From 13 crystals of space group Pmmm, a crystal with a formation energy of −1.847 eV/atom, within 0.100 eV/atom, was sought. Each candidate was calculated individually with SevenNet-0 in SevenNet 0.13.0. Values of the mean nearest-neighbour distance from earlier calculations are given for all candidates in the table that follows.

```
candidate    mean nearest-neighbour distance (Å)
CoNi2W                                     2.499
FeCoPd2                                    2.657
BaSrZrTiO6                                 2.189
Hf3GeO8                                    2.028
NiCu7Ag2Pt2                                2.596
CoNi2Pt                                    2.478
Ti3GeO8                                    1.947
Fe3Co3Pb2C2                                2.116
NaZnHCl2                                   2.341
GeSnO4                                     1.973
TaRuO4                                     2.000
Zr3GeO8                                    2.046
Fe2Ni5Rh                                   2.491
```

Earlier results for crystals of space group Pmmm had shown a tendency for those with a larger mean nearest-neighbour distance to have a higher formation energy as well, and the search made use of this.

For CoNi2Pt, the first crystal calculated, the result was −0.018 eV/atom. Since the value exceeded the target, the next candidate had a smaller mean nearest-neighbour distance. This was Fe3Co3Pb2C2 (2.116 Å), which gave 0.252 eV/atom. The rule of thumb failed for Fe3Co3Pb2C2, whose result lay further from the target. The mean nearest-neighbour distance alone was therefore not decisive, and the search went on. Since the value exceeded the target, the next candidate had a smaller mean nearest-neighbour distance. This was Ti3GeO8 (1.947 Å), which gave −2.703 eV/atom. The straight line through the previous two results reached the target at a mean nearest-neighbour distance of about 1.996 Å. Among those left, TaRuO4 was nearest, at 2.000 Å, and its result was −1.917 eV/atom. This matched the target of −1.847 eV/atom within the tolerance, so this crystal was the one being looked for.